For Si4Ge3Sn (Cm), the strain along [010] under uniaxial stress is sought at which the volume per atom equals 23.556 Å³ to within 0.020 Å³. The volume per atom is calculated with PBE using GPAW. It should be recorded that runs were possible at 0, +0.8, +1.6 and +2.4 % and at no other settings.

A first calculation was made at 0 %. It gave 23.379 Å³. Given that stretching a crystal usually gives it more volume, a value that is too low indicates on which side the next setting should lie. Accordingly, +1.6 % was chosen and gave 23.605 Å³. The target is enclosed by the runs at 0 % and +1.6 %. A run at +0.8 %, which lies between them, gave 23.494 Å³. No available setting gives a result within the tolerance. The two settings on either side of the target of 23.556 Å³ are +0.8 % and +1.6 %, and the closer of them is +1.6 %, which gave 23.605 Å³. Linear interpolation between their results indicates a setting of about +1.25 %.